For Sr2ZnPdSi6 (Cm), the question was at which pressure its density would equal 4.93 g/cm³, within 0.04 g/cm³. It was answered with PBE calculations run in GPAW. The settings open to the runs were limited to 0, 5, 10, 15 and 20 GPa.

At 0 GPa, the first result was 4.46 g/cm³. At this point the result was too low. It is known that pressure raises the density, so the search moved to 5 GPa. This gave 4.72 g/cm³. From the last two runs, a linear estimate placed the target near 9.0 GPa. The closest setting that could be used was 10 GPa, where the value was 4.94 g/cm³. That value was close enough to 4.93 g/cm³, and the search stopped there, having taken three runs.